# Search over pressure for the target lattice parameter b of SrBi (Cmcm)

Target: a lattice parameter b of 11.909 Å for SrBi (Cmcm), tolerance 0.030 Å. Variable: pressure. Calculations: PBEsol in VASP 6.6.1. Runs are available only at the following settings: 0, 1.5, 3 and 6 GPa.

A first calculation at 0 GPa returns 12.559 Å.
Status: too high. Because pressure usually shortens the lattice parameters, the search moves to 3 GPa, which yields 12.174 Å.
From a straight line through the two latest results, the target falls at roughly 5.1 GPa. The closest available setting is 6 GPa. It yields 11.892 Å.
The target of 11.909 Å is met within tolerance, and the search stops here.